# A numerical search through indium-doped crystals for a wanted maximum gap near the Fermi level

The question is which of 11 indium-doped crystals has a maximum gap near the Fermi level of 0.587 eV, within 0.100 eV. I calculate the maximum gap near the Fermi level for one candidate at a time with HSE06 in the unnamed code.

From earlier calculations I already have the distance to the site's neighbours for every candidate:

| candidate | crystal structure | defect | mean distance to neighbours (Å) |
|---|---|---|---|
| MgTe | R3m | In-doped, cell of 42 atoms | 2.987 |
| LiTaO3 | R3c | In-doped, cell of 40 atoms | 2.114 |
| La2Zn2SbAsO2 | P4mm | In-doped, cell of 32 atoms | 2.922 |
| LiNbO3 | R3c | In-doped, cell of 40 atoms | 2.121 |
| MgPb5Se4S2 | C2/m | In-doped, cell of 48 atoms | 3.014 |
| CuAgHgGeTe4 | I-4 | In-doped, cell of 32 atoms | 2.783 |
| ZnGeO3 | R3c | In-doped, cell of 40 atoms | 2.069 |
| Sr2SnO4 | Cmce | In-doped, cell of 28 atoms | 2.114 |
| Zn2GeSnAs4 | I-4 | In-doped, cell of 40 atoms | 2.614 |
| AgGaS2 | I-42d | In-doped, cell of 32 atoms | 2.460 |
| MgAg2SnTe4 | I-42m | In-doped, cell of 40 atoms | 2.844 |

I guide the choice by a trend seen in earlier results for indium-doped crystals: those with a larger distance to the site's neighbours mostly have a smaller maximum gap near the Fermi level. Run 1: In-doped LiTaO3, with a maximum gap near the Fermi level of 3.304 eV. The last value is too high. I continue with In-doped La2Zn2SbAsO2, whose distance to the site's neighbours of 2.922 Å is larger, and get 0.417 eV. Linear estimate from the last two results: the target at a distance to the site's neighbours near 2.874 Å. The closest remaining candidate is In-doped MgAg2SnTe4, with 2.844 Å, and it yields 0.592 eV. This crystal is the one I was looking for, so the search ends here.